For SnPb3S4 (Cmmm), a lattice parameter b of 11.92 Å is wanted, with a tolerance of 0.02 Å. The share of S replaced by Se is changed from run to run, and the lattice parameter b is calculated each time with PET-OMAD-S in UPET. The choice of settings is limited, since a run can be set up only at 0, 12.5, 50, 87.5 and 100 %.

To begin with, a calculation is made at 87.5 %. It gives 12.08 Å.

Since the value is too high and the right direction is not yet known, a second run is made at 50 %. This gives 11.92 Å.

The difference from the target, 11.92 Å, is now within the tolerance, so the search can be ended.